We want to find the share of Te replaced by Se at which SrTe (rock salt) has a transverse speed of sound of 2.18 km/s, to within 0.02 km/s, using PET-OMAD-S in UPET. The settings open to us are 0, 25, 50, 75 and 100 %, and no runs are possible in between.

The search begins at 0 %, where the value is 2.03 km/s. Since the extreme setting we began with gave a value that was too low, the search could only proceed in one direction. Running 25 % next gave 2.14 km/s. The change was in the right direction but not large enough, so the next run at 50 % goes further and gives 2.19 km/s. This meets the tolerance, and the search is finished. If we interpolate between the runs, the value would be exactly 2.18 km/s at roughly 45.0 %.